### Finding the biaxial strain in the (001) plane that gives Y2Si2O7 (P2_1/c) a target volume per atom

Which biaxial strain in the (001) plane brings the volume per atom of Y2Si2O7 (P2_1/c) to 12.63 Å³ within 0.01 Å³? PBEsol runs in Quantum ESPRESSO 7.5 decide it. Settings other than -2.25, -1.5, -0.75 and 0 % cannot be run.

First run at 0 %: 12.82 Å³. So far the value is too high. It is known that stretching a crystal usually gives it more volume, so the next run uses -1.5 % and gives 12.63 Å³. This is within tolerance, and the search ends after two runs.